This section determines the strain along [100] under uniaxial stress for which GeO2 (rutile) has a maximum zone-centre phonon frequency without LO shift of 785.5 cm⁻¹, with a tolerance of 0.7 cm⁻¹. The calculations were done with SevenNet at the SevenNet-l3i5 level. Runs are limited to -1.6, -0.8, 0, +0.8 and +1.6 %.

Run 1 at 0 % gives 793.2 cm⁻¹. Too high. With a single point the direction is undetermined, so -0.8 % is tried next and gives 796.8 cm⁻¹. The linear estimate is +1.71 %. The next run is therefore at +1.6 %, and it gives 785.4 cm⁻¹. The result is within the tolerance, so no further runs are needed. Total: three runs.